Density of HfVSiGe (Pmm2) versus biaxial strain in the (001) plane: search for a target value

Runs with PBE in SIESTA determine at which biaxial strain in the (001) plane the density of HfVSiGe (Pmm2) comes to 8.276 g/cm³, within 0.020 g/cm³. Results can be obtained for 0, +1.2, +2.4 and +3.6 %, but not for intermediate or other settings.

We start at 0 % and obtain 8.349 g/cm³.
The value so far is too high. Since stretching a crystal usually lowers its density, the next setting is +1.2 %, which gives 8.270 g/cm³.
The result is within tolerance, which ends the search after two runs.
An interpolation between runs gives about +1.11 % for exactly 8.276 g/cm³.